ScAl3C3 (P6_3/mmc): reaching a set transverse strain by adjusting strain along [0001] under uniaxial stress

For ScAl3C3 (P6_3/mmc), I want to know at which strain along [0001] under uniaxial stress the transverse strain equals 0.151 % to within 0.010 %. I run GPAW 26.7.0 with PBEsol at a series of settings to find out. I can only run calculations at the following settings: -1, -0.5, +0.5 and +1 %.

I started at +0.5 %, which gives -0.076 %. The value so far was too low. Since a crystal that is stretched in one direction usually shrinks across it, I moved to -0.5 %, on the side this points to, and obtained 0.074 %. On a linear estimate through the last two runs, the target lies at about -1.01 %. I used -1 %, the nearest available, and obtained 0.151 %. That is close enough to the target of 0.151 %, and the search ends here.